At which strain along [100] under uniaxial stress does the band gap of YAlGaN3 (Cm) reach 2.39 eV, within 0.01 eV? Calculations with PBE in VASP answer this. The available runs use -1.5, 0, +1.5 and +3 %, and nothing lies in between.

Starting at +1.5 %, we find 2.45 eV. Too high, and with only one run we cannot yet choose a direction. At +3 %, the second run yields 2.48 eV. A linear estimate gives about −1.5 %. Since −1.5 % is the nearest available setting, we run it and get 2.39 eV. The result falls within the tolerance, which completes the search.

The table below lists every run described above, in the order in which we make them.

| strain (%) | band gap (eV) |
|---|---|
| 1.5 | 2.45 |
| 3 | 2.48 |
| −1.5 | 2.39 |